### Finding the biaxial strain in the (001) plane that gives AlP (zinc blende) a chosen mean nearest-neighbour distance

The question here is which biaxial strain in the (001) plane brings the mean nearest-neighbour distance of AlP (zinc blende) to 2.3766 Å, with a tolerance of 0.0020 Å. The runs were done with r2SCAN in VASP. The set of possible settings is limited to -2, -1, 0, +1 and +2 %.

The first run, at −1 %, gives 2.3616 Å. The value so far is too low. Since stretching a crystal usually moves its atoms apart, the next run uses 0 %, which gives 2.3696 Å. A straight line through the last two runs reaches the target at about +0.9 %. The nearest available setting is +1 %, which gives 2.3777 Å. This is within the tolerance, so the search ends here.